For AlN (wurtzite), a minimum direct gap of 4.438 eV is wanted, within 0.040 eV. The biaxial strain in the (0001) plane that gives it is found from PBEsol calculations in Quantum ESPRESSO. No settings other than -2, -1, 0, +1 and +2 % can be used for the runs.

First, 0 % is tried. It gives 4.107 eV. This is too low. From one run, the direction is not known. So a second run is made at +1 %. It gives 3.901 eV. By a linear estimate, about -1.6 % is needed. This is rounded to -2 %. There, 4.449 eV is obtained. This lies within the tolerance of the target. The search is finished after three runs.